The aim is to find the strain along [010] under uniaxial stress at which the band gap of ZrCl4 (P2/c) reaches 5.78 eV, within 0.01 eV. Calculations with PBE0@PBE in GPAW 26.7.0 are used to answer this. Before these calculations, all structures were relaxed with PBE+D3(BJ). Only the settings -4.5, -3, -1.5 and 0 % were available for the runs.

The search begins at 0 %, with a result of 5.92 eV.

The opening run sat at one end of the available settings, and the value it produced was too high. The remaining candidates all lie on one side, so -1.5 % comes next. Its result is 5.88 eV.

From the last two runs, a linear estimate puts the target at about -5.2 %. The closest setting available is -4.5 %, and there the result is 5.77 eV.

Since this falls within the tolerance, the search is finished.